Finding the strain along [0001] under uniaxial stress that gives NbC (WC type) a chosen density

Using r2SCAN in GPAW, we look for the strain along [0001] under uniaxial stress at which NbC (WC type) has a density of 7.606 g/cm³, give or take 0.007 g/cm³. The workflow can run calculations only at -1.6, -0.8, 0, +0.8 and +1.6 %.

We start at 0 % and obtain 7.536 g/cm³. The current value is too low. Since stretching a crystal usually lowers its density, the next setting has to lie on the side that corrects this, which is -1.6 %. It gives 7.606 g/cm³. That is close enough to 7.606 g/cm³ to fall within the tolerance, and the search stops after two runs.